**Finding a target longitudinal speed of sound among crystals of space group C2/m**

Among 14 crystals of space group C2/m, one with a longitudinal speed of sound of 3.99 km/s ± 0.10 km/s is to be found. PBEsol calculations in the unnamed plane-wave code are made for one candidate at a time. For reference, volume per atom is listed below for all candidates, taken from calculations made earlier.

| candidate | volume per atom (Å³) |
|---|---|
| Al2GaAg3O6 | 11.3 |
| Sr2Nb2O7 | 17.6 |
| Al2Ga2SnO8 | 11.2 |
| W3Mo5N8 | 9.8 |
| Ta6C5 | 11.8 |
| RbK5F6 | 19.2 |
| Mg6Te5Se | 24.8 |
| V2NiS4 | 14.0 |
| Sr4TiSnO8 | 14.0 |
| CaCu2Sn2 | 20.7 |
| Cs2BiSbTe4 | 38.9 |
| TaWSi4 | 13.9 |
| Al2GaInCu4O8 | 11.1 |
| TiNbCN | 10.2 |

Among crystals of space group C2/m, a larger volume per atom has mostly been found together with a lower longitudinal speed of sound in earlier results. The choice of the next candidate was guided by this. Al2Ga2SnO8 is calculated first, and its longitudinal speed of sound comes out as 7.23 km/s. The value lies above the target, and a candidate with a larger volume per atom is taken: Mg6Te5Se (24.8 Å³), which gives 4.50 km/s. Too high a value is found, so the search moves to a larger volume per atom. For Cs2BiSbTe4, with 38.9 Å³, 2.84 km/s is obtained. Search outcome: no match. According to the guiding rule and the values computed so far, the wanted crystal should have a volume per atom in the range 24.8 Å³ to 38.9 Å³. No candidate left untested falls within this range. The closest value, 4.50 km/s, was given by Mg6Te5Se.